For VAsBr (P3m1), we search for the strain along [1-100] under uniaxial stress that brings the Fermi velocity to 2.35 ×10⁵ m/s within 0.03 ×10⁵ m/s. Each run is a PBE+D3(BJ) calculation in VASP 6.6.1. The choice is limited to -2, -1, 0, +1 and +2 %. Runs at other settings are not possible.

We start at 0 % and obtain 2.24 ×10⁵ m/s. Since the result is too low and the direction is not yet known, a second run follows at -2 %, giving 2.43 ×10⁵ m/s.

Following a straight line through the last two runs leads to roughly -1.2 %. The closest available setting, -1 %, yields 2.34 ×10⁵ m/s. With this result inside the tolerance, the search is complete. It took three runs in total.